Finding the biaxial strain in the (10-10) plane that gives SiGe (P-6m2) a chosen transverse speed of sound

This search uses PBEsol in Quantum ESPRESSO 7.5 to find the biaxial strain in the (10-10) plane at which SiGe (P-6m2) reaches a transverse speed of sound of 3.768 km/s within 0.008 km/s. The calculations can only be run at the following settings: -3.6, -2.4, -1.2 and 0 %.

The first run, at -3.6 %, gives 3.458 km/s. We started at the edge of the range of settings. That result was too low, which left only the settings on one side as candidates. Of these, -1.2 % came next, with a result of 3.748 km/s. Since the last step helped but did not reach the target, we take 0 %, further along, and get 3.768 km/s. That is close enough to the target of 3.768 km/s, and no further runs were needed. In total the search took three runs.